We seek, among 12 crystals that contain zirconium, a crystal whose formation energy equals -2.4352 eV/atom to within 0.0900 eV/atom. Each candidate is computed in turn with PBEsol in CP2K. The table below lists the mean nearest-neighbour distance of each candidate, known from earlier calculations.

| candidate | mean nearest-neighbour distance (Å) |
|---|---|
| ZrNb4N5 (C2/m) | 2.177 |
| Zr3Ru2WSi3 (Amm2) | 2.574 |
| Zr6FeTe2 (P-62m) | 2.799 |
| ZrTi2Pb3O9 (Pmm2) | 2.043 |
| NaLaZrHfO6 (I-4) | 2.155 |
| ZrTiPb2O6 (I4mm) | 2.069 |
| KZr2AlO6 (Amm2) | 1.971 |
| SrZr2PbO6 (P4/mmm) | 2.244 |
| ZrHf2Pb3O9 (Amm2) | 2.116 |
| Zr2Hf2C3N (R3m) | 2.276 |
| ZrHf2TaN4 (R-3m) | 2.218 |
| ZrCdCu2 (Heusler) | 2.740 |

Earlier results for crystals that contain zirconium indicate that those with a larger mean nearest-neighbour distance mostly have a higher formation energy, which is used to guide the search. For Zr2Hf2C3N, the first candidate, the calculated formation energy is -1.3324 eV/atom. Next is KZr2AlO6, whose mean nearest-neighbour distance of 1.971 Å is smaller. Its result is -2.8386 eV/atom. A straight line through the last two results puts the target at a mean nearest-neighbour distance of about 2.053 Å. Closest among those left is ZrTi2Pb3O9 (2.043 Å), which gives -2.4544 eV/atom. This identifies the crystal sought, which concludes the search.